We ask at which biaxial strain in the (001) plane the density of Au2AsPO8 (C2) reaches 5.395 g/cm³, within 0.004 g/cm³, and answer this with PBE calculations in VASP. Runs are available at 0, +0.5, +1 and +1.5 % and at no other settings.

Beginning at 0 %, we find 5.457 g/cm³. The value so far is too high. Since stretching a crystal usually lowers its density, the next run moved to +1 %, which gave 5.396 g/cm³. The result falls within the tolerance, so this setting is the one we keep.